# Screening crystals of space group P4/mmm by transverse speed of sound

Here the search runs over crystals, not settings: 10 crystals of space group P4/mmm, each calculated in turn with PET-OMat-S in UPET 0.3.1, until one has a transverse speed of sound of 2.625 km/s within 0.090 km/s.

Here is the volume per atom of each candidate, as found in earlier calculations.

| candidate | volume per atom (Å³) |
|---|---|
| MnAlCo2 | 11.5 |
| BaFe2PbO6 | 12.6 |
| Mg3BN3 | 10.9 |
| AgMo3 | 16.5 |
| ScInN2 | 12.3 |
| Pt4SiGe | 16.4 |
| SrLaFe2O5 | 13.6 |
| CuAg2Rh | 15.3 |
| CoPdSi2 | 12.5 |
| K2IrMoO6 | 12.4 |

Among crystals of space group P4/mmm, a larger volume per atom mostly goes with a lower transverse speed of sound, according to earlier results. This helps us choose. The first candidate is ScInN2, with a transverse speed of sound of 4.193 km/s. The result is above the target, so we move to a larger volume per atom. The crystal Pt4SiGe, at 16.4 Å³, gives 1.947 km/s. From the last two results, a linear estimate gives a volume per atom of about 15.2 Å³. We take CuAg2Rh, the nearest remaining crystal at 15.3 Å³, and get 1.982 km/s. The result is below the target, so we move to a smaller volume per atom. The crystal BaFe2PbO6, at 12.6 Å³, gives 3.080 km/s. A linear estimate from the last two results points to a volume per atom near 13.7 Å³. The closest remaining candidate is SrLaFe2O5, at 13.6 Å³, which gives 2.965 km/s. After five runs, we stop. The results and the search rule point to a volume per atom between 13.6 Å³ and 15.3 Å³ for the wanted crystal. No candidate left untried has a value there. The nearest we found was 2.965 km/s, for SrLaFe2O5.